Sought: the pressure that brings the lattice parameter c of GeSnPb2 (P3m1) to 15.7579 Å, within 0.0100 Å. Each run uses PBE in Quantum ESPRESSO. Runs are restricted to 0, 1, 2 and 3 GPa, and the search is confined to these settings.

The search begins at 0 GPa, with a result of 15.8537 Å. It is known that pressure usually shortens the lattice parameters. Because the current value is too high, the next run used 1 GPa and obtained 15.7623 Å. Since the result is within the tolerance, the search ends.